# Searching crystals that contain silicon for a target formation energy

Here we go through 14 crystals that contain silicon, calculating the formation energy of one at a time with PBEsol in CP2K, until one reaches 0.39 eV/atom within 0.04 eV/atom.

Here are the volumes per atom of the candidates, from calculations done before.

```
candidate,structure,volume per atom (Å³)
SiPb3,P-4m2,37.017
TaNiSi,half-Heusler,14.715
Ti3V2WSi2,Pm,14.479
Ti3SiGe2,P6_3/mmc,17.012
MoSiGe,Cmmm,14.358
TiTaSi2,R-3m,16.320
HfNiSi,half-Heusler,15.663
Pt2Ir2Si3Ge,Pm,14.955
Si2GeS6,C222,27.168
CoNi6IrSi8,Pm,12.186
VMoSi3Ge,Amm2,13.546
SiGeO4,I4_1md,8.844
NiPdPt2Si4,Pm,14.160
Hf2Si3Ge3C2,R3m,17.508
```

The choice is guided by a trend seen in earlier results for crystals that contain silicon: a larger volume per atom mostly means a higher formation energy. The search begins with TaNiSi. Its calculated formation energy is -0.40 eV/atom. Too low, so we pick a larger volume per atom. For Si2GeS6, with 27.168 Å³, we get -0.31 eV/atom. Since the value is too low, we move to SiPb3, which has a larger volume per atom (37.017 Å³). The result is 0.42 eV/atom. This crystal meets the target of 0.39 eV/atom, so the search stops after three runs.